Among 9 crystals of space group P31m, we look for one with a bulk modulus of 52.67 GPa within 1.00 GPa, calculating candidates one at a time with PBEsol in the unnamed code. Values of mean nearest-neighbour distance for all candidates, taken from earlier calculations, are as follows.

```
candidate      mean nearest-neighbour distance (Å)
Al6Sb3As2P                                  2.4793
Mg3ZnCd2Se3S3                               2.4430
In6Sb2AsP3                                  2.6050
Mg3Zn2CdSe6                                 2.4972
Mg3Si2GeP3N3                                1.9537
In6As5N                                     2.4321
ScAl2Ga3As6                                 2.4642
Zr2TiZn3N6                                  2.0019
Mg3Zn2CdTe6                                 2.6946
```

Earlier results for crystals of space group P31m show that those with a larger mean nearest-neighbour distance mostly have a lower bulk modulus, which guides the choice. First, Al6Sb3As2P is calculated, giving 62.44 GPa. Being too high, the result calls for a larger mean nearest-neighbour distance. Mg3Zn2CdSe6, with 2.4972 Å, gives 53.19 GPa. This crystal matches the target of 52.67 GPa within tolerance and is the one sought, found after two runs.